### Finding the biaxial strain in the (001) plane at which HfGeO4 (Cmmm) reaches a given strain normal to the plane

We want to find the biaxial strain in the (001) plane that brings the strain normal to the plane of HfGeO4 (Cmmm) to -1.774 %, with a tolerance of 0.200 %, using LDA calculations in GPAW. Only the settings -3, -1.5, +1.5 and +3 % are open to calculation, so the search proceeds over this list alone.

Our first run is made at +1.5 %, and it gives -0.918 %.

At this stage the value is too high. It is known that a crystal that is stretched in a plane usually gets thinner across it, and so the setting +3 % should bring the value closer to the target. The run gives -1.725 %. This is within the tolerance of the target, so the search ends here.